### Which of the crystals of space group I4/mcm has the required minimum direct gap?

Here we search 10 crystals of space group I4/mcm for a minimum direct gap of 7.815 eV, allowing 0.200 eV either way. Every calculation is an LAK run in VASP 6.6.1, made for one candidate before moving on. The table below gives the mean nearest-neighbour distance of each candidate, taken from earlier calculations.

```
candidate  mean nearest-neighbour distance (Å)
CaBe2N2                                   1.82
BaPbO3                                    2.32
MgPbSe2                                   2.80
KHF2                                      1.53
CaPbO3                                    2.23
BaBe2N2                                   1.92
SrPbO3                                    2.27
KHBr2                                     2.13
KHCl2                                     1.97
SrBe2N2                                   1.87
```

In earlier results for crystals of space group I4/mcm, those with a larger mean nearest-neighbour distance have mostly had a smaller minimum direct gap, so we choose candidates with this in mind.

The first candidate is CaPbO3, whose minimum direct gap comes out at 0.612 eV. Since the value is too low, we choose KHF2, with a smaller mean nearest-neighbour distance of 1.53 Å, and obtain 7.856 eV. With this result we have found the crystal sought, and the search ends.